The task is to find the biaxial strain in the (0001) plane at which the in-plane stress of Ti4AlN3 (P6_3/mmc) reaches −8.378 GPa, within 0.800 GPa. PBEsol calculations in VASP 6.6.1 provide the answer. The setup permits calculations at -1.6, -0.8, +0.8 and +1.6 % and at no other settings.

We start at +1.6 % and obtain 7.220 GPa.
The current result is too high, and more stretching needs more tensile stress. The search therefore tries +0.8 % next and obtains 3.719 GPa.
A linear estimate from the last two results points to roughly −1.96 %, so the next run goes to −1.6 %, the closest available setting, and returns −7.984 GPa.
That meets the target of −8.378 GPa within the tolerance, and the search stops.